Finding the biaxial strain in the (001) plane at which SnO2 (rutile) reaches a target volume per atom

Here is how I found the biaxial strain in the (001) plane at which SnO2 (rutile) has a volume per atom of 12.14 Å³, to within 0.01 Å³. All runs were done with PBEsol in VASP 6.6.1. The settings open to us are -1.5, -1, -0.5 and 0 %, and no other values can be run.

My starting point was −1 %, and the result there was 12.06 Å³.
The value so far was too low, and since stretching a crystal usually gives it more volume, the next setting had to lie on the side that corrects this. I chose −0.5 %, which gave 12.14 Å³.
Since this lies within the tolerance, the search was complete after two runs.